# Finding the share of Ge replaced by C that gives Ge (diamond) a target maximum zone-centre vibration frequency

The maximum zone-centre vibration frequency of Ge (diamond) depends on the share of Ge replaced by C, and PBE runs in CP2K 2026.2 are used to find where it reaches 600 cm⁻¹, within 40 cm⁻¹. The set of permitted settings is limited to 0, 25, 50, 75 and 100 %.

At 100 %, the first run yields 1299 cm⁻¹. With the first run at an end of the range and its value too high, only one direction is left to explore. The workflow continues with 50 %: 716 cm⁻¹. The result moved toward the target but fell short, so the next run is at 0 %, further on. It gives 268 cm⁻¹. The target lies between the results at 0 % and 50 %, so the next run is at 25 %, between them. It gives 531 cm⁻¹. Between 25 % and 50 % the result passes the target of 600 cm⁻¹, but both values stay outside the tolerance and no further setting is available. The best result is 531 cm⁻¹, at 25 %. A straight line through the two results reaches the target at about 34 %.

The table below lists all runs described above, in the order in which they were made.

| share replaced (%) | max. vibration at Γ (cm⁻¹) |
|---|---|
| 100 | 1299 |
| 50 | 716 |
| 0 | 268 |
| 25 | 531 |